The goal here is to find, among 15 crystals of space group P4/mmm, a crystal with a band gap of 3.574 eV, within 0.200 eV. Each candidate is calculated separately with HSE06@PBE in GPAW. Note the two steps: the structures were relaxed with PBE, and the properties were calculated afterwards with a different method.

The table below lists the mean atomic mass of each candidate, which is already known.

```
candidate	mean atomic mass (u)
Sr2TaInO6	57
CsRbSn2I6	122
Ca2Hf3PbO9	64
RbNaH2	28
SrCaSn2O6	46
CaZrAl2O6	28
SrCaZr2O6	41
NbGaPb2O6	67
SnPbTe2	145
CsRbSn2Br6	94
CsRbSn2Cl6	67
Cs2BaPbCl6	82
BaSrSO	68
Ca3PbF8	40
KYHf2O6	58
```

We can narrow the search with a trend seen in earlier results for crystals of space group P4/mmm: those with a higher mean atomic mass mostly have a smaller band gap.

1. The first candidate is KYHf2O6, with a band gap of 4.890 eV.
2. Since the result is above the target, we look for a higher mean atomic mass. Cs2BaPbCl6, at 82 u, gives 3.583 eV.

With a result this close to 3.574 eV, this crystal is the answer, found after two runs.